**How the pressure sets the mean nearest-neighbour distance of LiI (rock salt)**

The task: find the pressure at which LiI (rock salt) has a mean nearest-neighbour distance of 2.940 Å, give or take 0.004 Å. Calculations with PBEsol, run in VASP, will answer it. You cannot pick any value you like here. Runs are possible at 0, 0.5, 1 and 2 GPa, and at no other settings.

The first calculation, at 0 GPa, gives 2.951 Å.

So far the value is too high. Since pressure usually brings the atoms closer together, the next setting should lie on the side this points to, so we try 1 GPa. It gives 2.912 Å.

From the last two runs, a linear estimate puts the target at roughly 0.28 GPa. We take 0.5 GPa, the nearest available setting, and obtain 2.931 Å.

At the end we have to accept that no setting fits. The target, 2.940 Å, falls between the results for the neighbouring settings 0 GPa and 0.5 GPa, and neither is within the tolerance. Closest is 0.5 GPa, at 2.931 Å. If we join the two results with a straight line, it crosses the target at about 0.28 GPa.